### Identifying a crystal with a given electron affinity among films with (010) faces that contain sulfur

Among 11 films with (010) faces that contain sulfur, the crystal with an electron affinity of 4.2 eV, within 0.1 eV, was searched for by calculating candidates individually with PBE in CP2K. Values of band gap for each candidate, taken from earlier calculations, are listed below.

| candidate | crystal structure | film | band gap (eV) |
|---|---|---|---|
| Zn5Te2SeS2(010) | Imm2 | 8.2 Å | 1.48 |
| Sb2As2Te3S3(010) | C2/m | 8.0 Å | 1.20 |
| SrLiSbS3(010) | P2_1/c | 12.4 Å | 0.99 |
| Ge5Te3SeS(010) | Cm | 4.1 Å | 0.96 |
| GeSnTeS(010) | Cm | 6.3 Å | 0.66 |
| Ge5Te4S(010) | Cm | 8.3 Å | 0.87 |
| Pb5TeS4(010) | C2/m | 4.3 Å | 1.64 |
| BaSrSn2S4(010) | – | 12 Å, Sr at the surface | 1.74 |
| BaSnS2(010) | – | 12 Å, Ba at the surface | 1.82 |
| Li2ScBiS4(010) | C2/m | 9.5 Å | 1.16 |
| Zn6Se5S(010) | Cm | 18.1 Å | 1.55 |

Earlier data for films with (010) faces that contain sulfur suggest that the band gap and the electron affinity vary in opposite directions: where the band gap is larger, the electron affinity is mostly smaller. The choice of candidates followed this pattern.

For the first candidate, Ge5Te4S(010), the calculation gave 3.9 eV.

With the result below the target, the search moved to GeSnTeS(010), whose band gap is smaller at 0.66 eV, and obtained 4.1 eV.

As the value lies within the tolerance, this is the crystal sought, found after two runs.